For Nb2V3Mo (R-3m), the biaxial strain in the (0001) plane giving a density of 7.85 g/cm³ within 0.01 g/cm³ is searched for, using r2SCAN as implemented in VASP 6.6.1. The settings considered here are restricted to -3, -2, -1 and 0 %.

A first calculation at 0 % gives 7.70 g/cm³.

It is known that stretching a crystal usually lowers its density. With the current value too low, the calculation was therefore repeated at -2 %, which yielded 7.85 g/cm³.

The target is thus reached within the tolerance, and the search was completed after two runs.